### Finding the pressure that gives GaAs (zinc blende) a chosen volume per atom

We want the volume per atom of GaAs (zinc blende) to come to 21.6 Å³, within 0.1 Å³, and ask which pressure achieves this. The answer comes from PBEsol calculations in Quantum ESPRESSO. Only the settings 0, 2, 4 and 6 GPa are open to calculation, and no values in between can be tried.

The first run, at 0 GPa, gives 22.7 Å³. So far the value is too high. Physics gives a clear hint here: pressure lowers the volume per atom. Following that hint, we move to 2 GPa and obtain 22.1 Å³. Drawing a straight line through the last two results, we expect the target at roughly 3.7 GPa. We run at 4 GPa, the closest available setting, and obtain 21.6 Å³. The run at 4 GPa, with 21.6 Å³, meets the target, and we stop after three runs.

To keep track of the procedure, the table below shows every run in turn, from the first to the last.

| pressure (GPa) | volume per atom (Å³) |
|---|---|
| 0 | 22.7 |
| 2 | 22.1 |
| 4 | 21.6 |